This section determines the pressure at which the lattice parameter b of VW2Si6 (Immm) equals 7.7282 Å to within 0.0080 Å, using rev-vdW-DF2 calculations in CP2K 2026.2. Calculations can be carried out only at 0, 4, 8, 12 and 16 GPa.

At 0 GPa, the first calculation yields 7.8483 Å. The current value is too high. It is known that pressure usually shortens the lattice parameters. The search therefore moves to 8 GPa, which yields 7.7643 Å. A straight line through the last two runs reaches the target at about 11.4 GPa. The nearest available setting, 12 GPa, gives 7.7272 Å. The target, 7.7282 Å, is thus reached within the tolerance after three runs.